Finding the pressure that gives Al5GaAs3P3 (P3m1) the wanted lattice parameter c

Using PBEsol in Quantum ESPRESSO, we look for the pressure at which the lattice parameter c of Al5GaAs3P3 (P3m1) equals 19.2469 Å to within 0.0200 Å. Keep in mind that calculations are available only at 0, 1, 2 and 4 GPa, so the answer has to be one of these settings.

Starting at 0 GPa, we find 19.3012 Å. So far the result is too high. Recall that pressure usually shortens the lattice parameters. Following that, we try 1 GPa next and obtain 19.2170 Å. No setting meets the tolerance. The target of 19.2469 Å lies between the results for 0 GPa and 1 GPa, which are neighbouring settings, but neither result is close enough. The closer of the two is 1 GPa, with 19.2170 Å. A straight line between the two results reaches 19.2469 Å at about 0.6 GPa.